Goal: a Poisson's ratio of 0.1852 for AlAs (zinc blende), within 0.0040, by choosing the share of Al replaced by B. Method: PET-OMAD-S, run in UPET 0.3.1. Runs are available only at 0, 25, 50, 75 and 100 %.

The first run, at 75 %, gives 0.2301. Too high so far. We cannot yet tell which way to move. The second run, at 50 %, yields 0.2578. The last step made things worse. Going to 100 % instead, on the other side, gives 0.1825. This meets the target within the tolerance. The search took three runs.